Our target is a band gap of 2.52 eV for HfS2 (single layer), within 0.01 eV. We vary the strain along a shortest lattice vector under uniaxial stress and calculate each setting with GLLB-SC in GPAW. All structures have already been relaxed with PBE, and we use them as they are. At present the workflow accepts just the settings -2, -1, 0, +1 and +2 %.

Our first run uses 0 % and returns 2.50 eV. Since the value is too low and one point gives no direction, we make a second run at +1 %. It yields 2.52 eV. This is within the tolerance, so the search ends.